## Picking one of the crystals of space group C2/m that contain bismuth by its density

Here is the question. Which of these 12 crystals of space group C2/m that contain bismuth has a density of 10.932 g/cm³, within 0.200 g/cm³? We calculate the density one candidate at a time, with PBE in GPAW. For each candidate, the mean atomic mass is already known. Here it is:

```json
[
  {"candidate": "Li2ScBiS4", "mean atomic mass (u)": 49.51},
  {"candidate": "Pd3BiSbSe2", "mean atomic mass (u)": 115.42},
  {"candidate": "Bi4PIO4", "mean atomic mass (u)": 105.78},
  {"candidate": "CdBiS2Br", "mean atomic mass (u)": 93.08},
  {"candidate": "GeSnBi4Te8", "mean atomic mass (u)": 146.29},
  {"candidate": "BiS2", "mean atomic mass (u)": 91.03},
  {"candidate": "BaBiO3", "mean atomic mass (u)": 78.86},
  {"candidate": "K4AgAuBi2", "mean atomic mass (u)": 109.90},
  {"candidate": "Bi4PClO4", "mean atomic mass (u)": 96.63},
  {"candidate": "Mg3Bi2", "mean atomic mass (u)": 98.17},
  {"candidate": "NiBi2", "mean atomic mass (u)": 158.88},
  {"candidate": "Mg3BiSb", "mean atomic mass (u)": 80.73}
]
```

Here is a rule of thumb for crystals of space group C2/m that contain bismuth. When the mean atomic mass is higher, the density is mostly higher, too. Earlier results support this, and we use it to choose.

Take GeSnBi4Te8 first. It gives 7.418 g/cm³. The result is too low, so the next mean atomic mass should be higher. NiBi2 has 158.88 u. It gives 10.839 g/cm³. So NiBi2 is the answer. Its value of 10.839 g/cm³ lies within the tolerance.